Using PBEsol in the unnamed plane-wave code, we calculate the transverse speed of sound of 13 crystals of space group P3m1 one by one until one reaches 4.52 km/s within 0.09 km/s.

The mean nearest-neighbour distance of each candidate is known from earlier calculations:

```
candidate,mean nearest-neighbour distance (Å)
AlGa2In3As6,2.5075
Ga3AlN4,1.9249
Ti2VCN2,2.0758
Al2InSbAs2,2.5441
AlCuPt2,2.5559
CuAgRhIr,2.6435
AlGa2SbAs2,2.4817
InAu2SnSb,2.7996
ScAgS2,2.4767
YScGaN3,2.2373
MgZrN2,2.0813
TiTa3N2,2.1343
Rb2KTa2NbO9,2.1052
```

Among crystals of space group P3m1, a larger mean nearest-neighbour distance has mostly gone with a lower transverse speed of sound in earlier results, and the choice follows this. The first candidate is TiTa3N2, with a transverse speed of sound of 3.07 km/s. Too low. We move to a smaller mean nearest-neighbour distance and take Ga3AlN4 (1.9249 Å), which gives 4.49 km/s. The target of 4.52 km/s is met, and the search ends with this crystal.